### Finding the pressure at which Co7Cu2Ag3 (P3m1) has a given volume per atom

Exercise: at which pressure does the volume per atom of Co7Cu2Ag3 (P3m1) reach 12.51 Å³, within 0.04 Å³? We answer this with calculations using EAM in LAMMPS 22 Jul 2025. Only the following settings can be computed: 0, 2.5, 5 and 10 GPa.

First, a run at 0 GPa. This gives 12.95 Å³. We have a value that is too high. It is known that pressure lowers the volume per atom. This points to 2.5 GPa as the next setting. That run gives 12.73 Å³. The last two runs define a straight line. On it, the target lies at roughly 5.0 GPa. The closest setting we can use is 5 GPa, which gives 12.52 Å³. This value is close enough to the target of 12.51 Å³. The search stops here.